At which share of Ni replaced by Co does the distance to the site's neighbours of Ta2Ni (I4/mcm) reach 2.5940 Å, within 0.0006 Å? Calculations with PET-OMat-S in UPET answer this question. For this search, the permitted settings are 0, 6.25, 12.5 and 25 % and no others.

At 12.5 %, the first run gives 2.5831 Å. With the value below the target and only one run so far, a second run at 6.25 % is needed. It yields 2.5835 Å.

The last step went the right way but not far enough, so the next run is at 0 %, further on. It gives 2.5943 Å. With this, the search is complete after three runs. For exactly 2.5940 Å, interpolation between the runs suggests a setting of about 0.17 %.